Volume per atom of crystals of space group P-3m1: search for a target value

The search looks among 10 crystals of space group P-3m1 for one with a volume per atom of 16.606 Å³, within 0.500 Å³. Candidates are calculated one by one with r2SCAN in GPAW 26.7.0.

Below, each candidate is listed with its known mean atomic mass.

| candidate | mean atomic mass (u) |
|---|---|
| SrGa2H2 | 45.8 |
| Y2SO2 | 48.4 |
| SrCd2As2 | 92.5 |
| Fe8Ni3Cu | 57.2 |
| Ba2NbSbSe6 | 96.3 |
| SrHg2As2 | 127.7 |
| SrZn2As2 | 73.6 |
| Al3Co | 35.0 |
| Ru2SiGe | 75.7 |
| Cu5AuSn6 | 102.2 |

The choice among crystals of space group P-3m1 is guided by earlier results. Within crystals of space group P-3m1, a higher mean atomic mass mostly comes with a larger volume per atom.

1. A first calculation for Ba2NbSbSe6 yields 30.430 Å³.
2. Too high, so the search moves to a lower mean atomic mass. Al3Co, with 35.0 u, gives 14.006 Å³.
3. A straight line through the last two results puts the target at a mean atomic mass of about 44.7 u. SrGa2H2 comes nearest among those left, at 45.8 u, and gives 15.769 Å³.
4. A straight line through the last two points suggests a mean atomic mass of about 50.9 u, so Y2SO2, with 48.4 u, is next. It gives 16.383 Å³.

The target is met by Y2SO2, at 16.383 Å³, after four runs.